**Finding a target effective hole mass within crystals that contain zinc**

Among 8 crystals that contain zinc, we look for an effective hole mass of 0.368 mₑ, allowing a tolerance of 0.030 mₑ. The effective hole mass is computed with optPBE-vdW in VASP 6.6.1, one candidate at a time.

The minimum direct gap of each candidate is known from earlier calculations and is listed in the following table.

| candidate | structure | minimum direct gap (eV) |
|---|---|---|
| Zn2AlAuTe4 | I-42m | 0.512 |
| Zn2AlAgTe4 | I-42m | 0.876 |
| Mg2ZnCdO4 | P3m1 | 0.852 |
| ZnBeTe2 | P3m1 | 1.728 |
| ZnAlPSe | R3m | 1.917 |
| Zn3Be2Se4S | I-4m2 | 1.823 |
| NaZn2AlTe4 | I-42m | 1.095 |
| Zn2GaPN4 | I-4 | 2.783 |

Earlier results for crystals that contain zinc show a tendency for the effective hole mass to be larger when the minimum direct gap is larger. This is used to guide the selection. A first calculation for Zn2AlAgTe4 yields 0.203 mₑ. The result lies below the target. Moving to a larger minimum direct gap, we calculate NaZn2AlTe4 (minimum direct gap 1.095 eV) and find 0.285 mₑ. Since the result is too low, the next candidate should have a larger minimum direct gap. We choose Zn3Be2Se4S, with 1.823 eV, and obtain 0.356 mₑ. No further crystals need to be examined, since this one meets the target within the tolerance.